This search looked for the strain along [1-100] under uniaxial stress that gave WS2 (P6_3/mmc) a volume per atom of 17.988 Å³, within 0.020 Å³. The volume per atom was calculated with MACE-MPA-0+D3(BJ), using MACE 0.3.16. We were able to run the calculations at -1, 0, +1 and +2 % and at no other settings.

At 0 %, the first calculation gave 17.931 Å³. At this point the value was too low. From physics, stretching a crystal usually gives it more volume. Following this, +1 % was run next and gave 18.033 Å³. The search ended without a suitable setting. The target of 17.988 Å³ lay between the results for 0 % and +1 %, which are neighbouring settings, but neither result was within the tolerance. The closer one was +1 %, with 18.033 Å³, and a straight line between the two results reached the target at about +0.6 %.